We want the strain along [100] under uniaxial stress at which KLaSn2O6 (P4/mmm) has a density of 6.367 g/cm³, give or take 0.008 g/cm³. The runs below use r2SCAN in VASP. Only the following settings are available for the runs: -2.4, -1.2, 0, +1.2 and +2.4 %.

At 0 % the result is 6.325 g/cm³. The value so far is too low. Since stretching a crystal usually lowers its density, the next setting to try is -2.4 %, and that gives 6.408 g/cm³. Drawing a straight line through the last two points puts the target near -1.2 %. The closest setting I can use is -1.2 %, and it gives 6.367 g/cm³. That is within the tolerance, so the search stops here.